**Crystals of space group P6_3/mmc screened by minimum direct gap**

Which of 9 crystals of space group P6_3/mmc has a minimum direct gap of 2.7 eV, within 0.1 eV? Candidates are calculated one by one with PBE0 in Quantum ESPRESSO 7.5. Geometries were taken from PBEsol relaxations done before these calculations. Each candidate comes with a known mean atomic mass, as follows:

```
candidate  mean atomic mass (u)
LiS                        19.5
YAuO2                      79.5
LiO                        11.5
CsCdBr3                    97.0
NaYO2                      36.0
LiYO2                      32.0
RbBr                       82.7
CsBr                      106.4
Si                         28.1
```

Earlier results for crystals of space group P6_3/mmc show that a higher mean atomic mass mostly goes with a larger minimum direct gap. This guides the choice.

YAuO2 comes first, with a minimum direct gap of 4.4 eV. The last result is above the target, so the search moves to a lower mean atomic mass. Si, with 28.1 u, gives 2.7 eV. With this result, the crystal sought is identified.